# Finding the pressure that gives RhSn (P2_13) a chosen lattice parameter a

The question here is at which pressure the lattice parameter a of RhSn (P2_13) reaches 5.1149 Å, to within 0.0020 Å. We answer it with r2SCAN calculations in VASP. Only a fixed set of settings is available for the runs, namely 0, 1.5, 3 and 4.5 GPa.

At 3 GPa, the starting point, the calculation yields 5.1298 Å.

The result so far is too high. Since pressure usually shortens the lattice parameters, the next setting should lie on the side that corrects this, so we ran 4.5 GPa, which gave 5.1159 Å.

The value is within the tolerance, which completes the search after two runs.